# Finding the pressure at which Ti5Se4 (I4/m) reaches a set mean nearest-neighbour distance

Using PBEsol in VASP 6.6.1, runs at several settings of pressure are made until the mean nearest-neighbour distance of Ti5Se4 (I4/m) lies within 0.002 Å of 2.565 Å. The setting must be one of 0, 2.5, 5 and 7.5 GPa, as no other runs are possible.

At 7.5 GPa, the first run gives 2.535 Å. The value so far is too low. Since pressure usually brings the atoms closer together, the next setting is 5 GPa, which gives 2.549 Å. Drawing a straight line through the last two results puts the target at about 2.1 GPa, so 2.5 GPa is run next and gives 2.565 Å. Since this lies within the tolerance of the target value, no further runs are needed.